The aim was to find the pressure at which the elastic constant C12 of AlCuO2 (R-3m) reached 85.59 GPa, within 1.00 GPa. Each run was a PET-OMAD-S calculation in UPET. Runs were possible only at 0, 2, 4, 6 and 8 GPa.

The first calculation was done at 4 GPa and gave 91.52 GPa. The result lay above the target, and a second point was needed to find the direction. At 0 GPa the value was 80.34 GPa. From the last two runs, a linear estimate placed the target near 1.9 GPa. The closest setting that could be used was 2 GPa, where the value was 86.18 GPa. That value was close enough to 85.59 GPa, and the search stopped there, having taken three runs.